Out of 11 crystals that contain beryllium, one with a transverse speed of sound of 2.89 km/s is sought, within 0.04 km/s. Each candidate is calculated in turn with PET-MAD-S 1.6 in UPET 0.3.1.

The table below gives the mean atomic mass of each candidate, known in advance.

| candidate | structure | mean atomic mass (u) |
|---|---|---|
| Be2Cd4Te5Se | Pmm2 | 98.72 |
| Be2PbP2 | P-3m1 | 57.43 |
| BeGeAs2 | I-42d | 57.87 |
| BeHgSn2As4 | I-4 | 93.34 |
| BeAg2SnS4 | I-42m | 58.96 |
| BeCdSeS | Pmm2 | 58.11 |
| Zn3Be2Se4S | I-4m2 | 56.21 |
| Be2AlCuS4 | I-42m | 29.60 |
| Zn3Be2Te3SeS | Pm | 70.80 |
| ZnBePb2As4 | Ama2 | 98.56 |
| BeHgS2 | P-4m2 | 68.43 |

Among crystals that contain beryllium, a higher mean atomic mass mostly goes with a lower transverse speed of sound, according to earlier results. The search uses this as a guide.

The first candidate is BeCdSeS. Its transverse speed of sound comes out as 2.57 km/s.

Too low. The search moves to a lower mean atomic mass and takes Be2PbP2 (57.43 u). Its result is 2.62 km/s.

The result is below the target. A crystal with a lower mean atomic mass is next, Zn3Be2Se4S at 56.21 u, and it gives 2.90 km/s.

This is the crystal the search was aiming for.